This search concerns SnSeS (P3m1): which biaxial strain in the (0001) plane gives a strain normal to the plane of 1.37 %, within 0.10 %? Each run is a PBE+D3(BJ) calculation in VASP 6.6.1. Only the settings -1.5, -0.75, +0.75 and +1.5 % are available, so the search is limited to these values.

We start at +1.5 % and get -1.62 %. Because a crystal that is stretched in a plane usually gets thinner across it and the current value is too low, the next setting to try is +0.75 %. This yields -0.79 %. From the last two runs, a linear estimate points to -1.20 %. Rounding to the nearest available setting, we run at -1.5 % and obtain 1.37 %. With 1.37 % at -1.5 %, the target is met. In total we needed three runs.

Below is the full list of runs, kept in the order in which they were done.

```
strain (%)  normal strain (%)
1.5                     -1.62
0.75                    -0.79
-1.5                     1.37
```